I am searching for the biaxial strain in the (001) plane that brings the band gap of Cd4HgS5 (Imm2) to 0.42 eV, within 0.01 eV. Each run is an LDA calculation in CP2K. I can only run the calculations at 0, +1, +2 and +3 %.

I started at 0 % and got 0.50 eV.

My starting point was already at the end of the range, and the result there was too high. That leaves only one direction to go, so the next run was +1 %, which gave 0.47 eV.

A straight line through the last two runs reaches the target at about +2.7 %. The nearest setting available is +3 %, which gives 0.37 eV.

The linear estimate from the last two runs is about +2.0 %. I used +2 %, the closest setting, and got 0.42 eV.

Good enough: the result is within tolerance, and I made four runs in total.